Search over biaxial strain in the (110) plane for a chosen density of Ag (fcc)

r2SCAN calculations in the unnamed plane-wave code are used to find the biaxial strain in the (110) plane at which Ag (fcc) has a density of 10.526 g/cm³, to within 0.020 g/cm³. The available settings are -1.5, -0.75, 0, +0.75 and +1.5 %, and no runs can be made at other values.

Run 1 at +1.5 % yields 10.196 g/cm³. The last result is too low, and stretching a crystal usually lowers its density. The next run therefore uses 0 % and gives 10.361 g/cm³. From a linear estimate, the target lies at about -1.50 %. Running the nearest setting, -1.5 %: 10.517 g/cm³. This is within the tolerance, so the search ends.